## Pressure needed for a chosen density in LaYGa2O6 (P4/mmm)

Question: at which pressure does the density of LaYGa2O6 (P4/mmm) come to 7.14 g/cm³, within 0.02 g/cm³? I answer it with PBEsol calculations in VASP 6.6.1. Only 0, 3, 6 and 9 GPa can be computed, so I stay with those.

First run, at 0 GPa: 6.85 g/cm³.
I need to correct a value that is too low. Given that pressure raises the density, the setting to try is 3 GPa. It yields 6.96 g/cm³.
The last two points, joined by a straight line, put the target near 7.9 GPa. Closest available: 9 GPa. It gives 7.15 g/cm³.
That is within the tolerance, so I stop here.